**Finding the biaxial strain in the (001) plane that gives BaSrHfTiO6 (Pmm2) the wanted minimum direct gap**

This search concerns BaSrHfTiO6 (Pmm2). We want the biaxial strain in the (001) plane at which its minimum direct gap is 2.765 eV, within 0.020 eV. All runs use optB88-vdW in CP2K. Before these calculations, the structures were relaxed with a different method, LDA. You can run the calculation at -4.5, -3, -1.5 and 0 %, but at no other setting.

The search starts at 0 %, with a result of 2.719 eV. The first setting was at the edge of the range. Its result is too low. The remaining settings all lie on one side of it. Next comes −3 %, which gives 2.880 eV. A straight line through the last two runs reaches the target at about −0.9 %. The nearest available setting is −1.5 %. It gives 2.796 eV. No setting meets the tolerance. The neighbouring settings −1.5 % and 0 % give results on either side of 2.765 eV. The better of the two is −1.5 %, at 2.796 eV. Linear interpolation puts the target near −0.9 %.